At what biaxial strain in the (111) plane does the lattice thermal conductivity at 300 K of CaF2 (fluorite) come to 6.89 W/(m K), within a tolerance of 0.20 W/(m K)? Calculations with PBEsol in VASP 6.6.1 are used to find out. For this question the available runs cover -1, 0, +1 and +2 % only.

The opening run is made at 0 % and comes out at 9.57 W/(m K).

Since the result is too high and one run cannot indicate the direction, +1 % is tried next, with the result 8.26 W/(m K).

A linear estimate from the last two results puts the target near +2.0 %, so the next run is at +2 %, the closest setting available, and gives 6.92 W/(m K).

The value is close enough to the target of 6.89 W/(m K), which ends the search after three runs.